## Screening crystals of space group R3m for a target minimum direct gap

The candidates are 12 crystals of space group R3m. The goal is a minimum direct gap of 1.0 eV, within 0.1 eV. Each candidate is calculated separately with PBE+D3(BJ) in VASP. Earlier calculations provide the starting data. The table lists the formation energy for each candidate.

```
candidate,formation energy (eV/atom)
Bi3AsTe3Se3,-0.253
Bi3SbTe3Se3,-0.288
Mg2AsI,-0.653
LuCuH2F2,-1.435
TaMo2SbO11,-2.029
WS2,-0.947
LuTlPI,-1.050
MgSiN2,-0.954
ScBi2SbTe6,-0.433
Zn2PbI6,-0.788
WMoS4,-0.977
CaMgPCl,-1.454
```

The choice of candidates is guided by earlier results for crystals of space group R3m. In these, the minimum direct gap is mostly smaller when the formation energy is higher. Candidate one is ScBi2SbTe6. It yields 0.5 eV. The target is higher than this result. The next choice is Zn2PbI6, whose formation energy is lower, at −0.788 eV/atom. It gives 2.1 eV. The linear estimate through the last two points is a formation energy of about −0.544 eV/atom. No remaining candidate matches it exactly. Mg2AsI is nearest, at −0.653 eV/atom, and gives 0.8 eV. No crystal meeting the target of 1.0 eV was found. The search rule and the computed results narrow the formation energy to the range from −0.788 eV/atom to −0.653 eV/atom. None of the candidates not yet computed lies within that range. The closest computed value was 0.8 eV, for Mg2AsI.